### Finding the biaxial strain in the (010) plane that gives AlAgO2 (Pna2_1) a target strain normal to the plane

The task is to find the biaxial strain in the (010) plane at which the strain normal to the plane of AlAgO2 (Pna2_1) reaches 1.47 %, within 0.30 %. Each run is a PBEsol calculation in GPAW. Runs are available only at the following settings: -2.4, -1.2, +1.2 and +2.4 %.

The first run, at -2.4 %, gives 2.82 %.
It is known that a crystal that is stretched in a plane usually gets thinner across it. As the value so far is too high, +1.2 % is the appropriate next setting. It yields -1.35 %.
From the last two runs, a linear estimate places the target at about -1.2 %. At -1.2 %, the nearest setting available, the result is 1.38 %.
This value is close enough to the target, and the search stops here.